This entry follows a search through 13 crystals with the cubic perovskite structure for an elastic constant C44 of 51 GPa, within 4 GPa. Each candidate is calculated in turn with r2SCAN+rVV10, using VASP 6.6.1. Earlier calculations give the mean nearest-neighbour distance of each candidate, listed below.

```
candidate  mean nearest-neighbour distance (Å)
KCdCl3                                  2.7954
KTaSe3                                  2.7433
KTaS3                                   2.6144
KNiF3                                   2.1589
KNbO3                                   2.1587
KCdF3                                   2.3711
BaZrO3                                  2.2760
KCoF3                                   2.1748
KTaO3                                   2.1590
RbNbO3                                  2.1826
KMgF3                                   2.1402
CsCdCl3                                 2.8277
RbCdCl3                                 2.8060
```

The choice is guided by earlier results for crystals with the cubic perovskite structure, where the elastic constant C44 is mostly lower when the mean nearest-neighbour distance is larger.

1. We start with KNiF3, which gives 37 GPa.
2. Too low. We move to a smaller mean nearest-neighbour distance and try KMgF3 (2.1402 Å), which gives 53 GPa.

That matches the target of 51 GPa, so the search ends here.